### Finding the pressure at which ZnGa4CdO8 (F-43m) has a given minimum direct gap

We want the minimum direct gap of ZnGa4CdO8 (F-43m) to be 2.01 eV, within 0.03 eV. The question is which pressure gives this. Calculations with LDA in FLEUR answer it. Structure relaxation was done earlier, with PBEsol. Calculations are available only at 0, 5, 10 and 20 GPa.

Start with 10 GPa. The calculation returns 2.31 eV. The value is above the target. We do not yet know the direction. A second run at 20 GPa gives 2.56 eV. By a linear estimate, the target is reached at about -2.0 GPa. We take 0 GPa, the nearest setting. The run gives 2.02 eV. This is within the tolerance, so the search ends.